In this exercise, the density of 15 crystals that contain aluminium is calculated one candidate at a time, using PBEsol in the unnamed code, until one comes within 0.30 g/cm³ of 9.39 g/cm³.

For every candidate, the mean atomic mass is already known and is given in the following table.

```json
[
  {"candidate": "Hf2Al4C5", "structure": "R-3m", "mean atomic mass (u)": 48},
  {"candidate": "Al2Ni3", "structure": "P4/mmm", "mean atomic mass (u)": 46},
  {"candidate": "AlN", "structure": "CsCl type", "mean atomic mass (u)": 20},
  {"candidate": "Al3V", "structure": "I4/mmm", "mean atomic mass (u)": 33},
  {"candidate": "AlRh", "structure": "CsCl type", "mean atomic mass (u)": 65},
  {"candidate": "Al2Ru", "structure": "Fddd", "mean atomic mass (u)": 52},
  {"candidate": "Al2O3", "structure": "Cmc2_1", "mean atomic mass (u)": 20},
  {"candidate": "Al3GaSb4", "structure": "P-43m", "mean atomic mass (u)": 80},
  {"candidate": "Al2O3", "structure": "P1", "mean atomic mass (u)": 20},
  {"candidate": "Al2O3", "structure": "R-3c", "mean atomic mass (u)": 20},
  {"candidate": "AlNi4Bi", "structure": "Cmmm", "mean atomic mass (u)": 78},
  {"candidate": "Sc3Al5N8", "structure": "Cm", "mean atomic mass (u)": 24},
  {"candidate": "AlIr", "structure": "CsCl type", "mean atomic mass (u)": 110},
  {"candidate": "AlAs", "structure": "wurtzite", "mean atomic mass (u)": 51},
  {"candidate": "ScAl", "structure": "CsCl type", "mean atomic mass (u)": 36}
]
```

Earlier results for crystals that contain aluminium show that those with a higher mean atomic mass mostly have a higher density, and we use this to guide the choice.

The first candidate is Sc3Al5N8, whose density comes out at 3.40 g/cm³.

To bring the value up, we pick a crystal with a higher mean atomic mass: AlNi4Bi, at 78 u. This gives 9.51 g/cm³.

That matches the target of 9.39 g/cm³ within the tolerance, and the search is complete after two runs.